## Band gap of crystals that contain germanium: search for a target value

Among 11 crystals that contain germanium, one with a band gap of 6.63 eV, to within 0.20 eV, is sought. Each candidate is calculated in turn with HSE06@PBE in GPAW 26.7.0. All calculations use crystal structures relaxed previously with PBEsol. Known values of the mean atomic mass for all candidates are given below.

| candidate | mean atomic mass (u) |
|---|---|
| SiGe (C2/m) | 50 |
| Si3GeO8 (P-4m2) | 24 |
| HfGeSn2O8 (Pmmm) | 51 |
| Si5Ge (Pm) | 36 |
| Si7Ge9 (Pm) | 53 |
| SiGeO4 (Imm2) | 27 |
| CdGeP2 (I-42d) | 62 |
| Cs2GePbIBr5 (I4mm) | 107 |
| SiGe3O8 (Immm) | 31 |
| ZrHfGeSnO8 (Pmmm) | 49 |
| GeC (zinc blende) | 42 |

Earlier results for crystals that contain germanium show that those with a higher mean atomic mass mostly have a smaller band gap. This trend guided the choice of candidates.

1. The first candidate is Si7Ge9, with a band gap of 0.77 eV.
2. Since the value is below the target, Si3GeO8 is chosen for its lower mean atomic mass of 24 u. Its result is 6.69 eV.

This crystal meets the target of 6.63 eV, so the search stops here.